Among 11 crystals that contain oxygen, one is to be found whose band gap equals 1.76 eV within a tolerance of 0.20 eV. The candidates are calculated one after another, with PBE+D3 in CP2K 2026.2. Before the values were computed, the structures were relaxed with PBE. For all candidates, the mean atomic mass is known in advance. The values are as follows.

| candidate | mean atomic mass (u) |
|---|---|
| SrCaSn2O6 (I-42m) | 46.1 |
| SnSiO4 (I4_1/a) | 35.1 |
| ZnGeO3 (R32) | 37.2 |
| Al3GaO6 (R-3) | 24.7 |
| Ca2SnTeO6 (C2/m) | 42.2 |
| ZnCd3O4 (C2/m) | 58.3 |
| AlGaIn2O6 (Cm) | 42.2 |
| Na2SeO (P31m) | 35.2 |
| SiGeSn2O8 (P3) | 38.8 |
| SiO2 (P3_221) | 20.0 |
| Mg2ZnCdO4 (I4/mmm) | 36.3 |

The selection is guided by earlier results for crystals that contain oxygen, in which a higher mean atomic mass mostly accompanies a smaller band gap. For Na2SeO, taken first, the band gap comes out as 0.58 eV. Since the result falls short of the target, the next candidate should have a lower mean atomic mass. Al3GaO6 is chosen (24.7 u), and 4.56 eV is obtained. A straight line through the last two results puts the target at a mean atomic mass of about 32.1 u. Of the remaining candidates, SnSiO4 comes nearest (35.1 u), and it gives 1.74 eV. This crystal is therefore the one sought, and the search is ended.